The target is a lattice parameter a of 7.911 Å for K2TaNbO6 (Fm-3m), within 0.005 Å, and the setting to find is the pressure. The runs used PBEsol in SIESTA 5.4.2. The setup allows runs at 0, 2.5, 5 and 7.5 GPa and at no other settings.

Starting at 0 GPa gives 7.969 Å.

The value so far is too high. Since pressure usually shortens the lattice parameters, the next run was 2.5 GPa, which gave 7.938 Å.

Drawing a straight line through the last two results puts the target near 4.7 GPa. I ran the nearest setting, 5 GPa, and got 7.909 Å.

That is within the tolerance of the target, so the search ends here.